The aim is to find, among 8 crystals of space group R3, one with a formation energy of −2.84 eV/atom, within 0.10 eV/atom. Candidates are calculated one after another with r2SCAN+D3(BJ) in the unnamed plane-wave code.

For each candidate, the mean atomic mass is already available:

```
candidate     mean atomic mass (u)
YV3O6                         33.8
Ga7As6P                       69.2
Al3GaIn4S12                   49.7
Al3GaIn4O12                   40.1
Na2TaNbO6                     41.6
Al3GaIn4Se12                  77.9
In7As6P                       91.7
Pt3Te4Se2                    139.3
```

Previous results for crystals of space group R3 suggest a link: a higher mean atomic mass mostly comes with a higher formation energy. The choice of candidates follows this.

For a start, Al3GaIn4S12 is taken. Its formation energy is −0.98 eV/atom. That is too high, so the next candidate has a lower mean atomic mass: YV3O6, with 33.8 u. It gives −2.92 eV/atom. The result meets the target value −2.84 eV/atom. This crystal is the one sought, found after two runs.